The question is which strain along [001] under uniaxial stress gives HfWO4 (P4/mmm) a volume per atom of 10.11 Å³, to within 0.01 Å³, and it is answered by PBEsol calculations in VASP. Calculations are available only at -1.5, -0.75, 0, +0.75 and +1.5 %, so the answer has to be chosen from among these settings.

The first run, at −1.5 %, gives 10.05 Å³.

As the value we have is too low, we use the fact that stretching a crystal usually gives it more volume to decide where to go next. This points to −0.75 %, for which the calculation gives 10.10 Å³.

This is within the tolerance, so the search ends here after two runs.